# Mn2Al (I4/mmm): setting the density through the choice of share of Mn replaced by Re

I searched for the share of Mn replaced by Re that gives Mn2Al (I4/mmm) a density of 11.538 g/cm³, accepting a deviation of 0.400 g/cm³. All runs used SOGGA with VASP. Runs are possible at 0, 25, 50, 75 and 100 % and at no other settings.

At 100 %, the calculation gives 15.769 g/cm³. With the first run at the end of the available range giving a value that is too high, all remaining settings lie on one side of it. Of these, 50 % is tried next and gives 11.766 g/cm³. The result is within the tolerance, which ends the search after two runs.